The target is a uniaxial stress of -0.661 GPa (within 0.080 GPa) for CoCuSiGe (Pm). Calculations with PBE in SIESTA locate the required strain along [010] under uniaxial stress. Runs are available at -1.6, -0.8, +0.8 and +1.6 % and at no intermediate values.

Starting from +1.6 %, the result is 0.969 GPa.

Because more stretching needs more tensile stress, a result that is too high points to -0.8 % as the next setting. This run gives -0.607 GPa.

This lies within the tolerance of the target, so the search ends after two runs.